**Solution sheet: pressure and the density of PbTe (rock salt)**

Goal: the pressure where PbTe (rock salt)'s density comes to 10.3 g/cm³, within 0.2 g/cm³. Calculations are done with PBEsol in the unnamed plane-wave code. The choice of setting is limited to -2, -1, 0, 0.9, 2.1, 4.5, 9, 15 and 30 GPa.

The first run is at -1 GPa. It gives 8.1 g/cm³. At this point the value is too low. The next setting follows from a known fact: pressure raises the density. So we take 2.1 GPa. This gives 8.7 g/cm³. A straight line through the last two runs reaches the target at about 10.37 GPa. The nearest available setting is 9 GPa. It gives 9.6 g/cm³. From the last two runs, a straight line puts the target at about 14.37 GPa. The nearest setting is 15 GPa. There we get 10.2 g/cm³. This is within the tolerance of the target value. We stop here after four runs.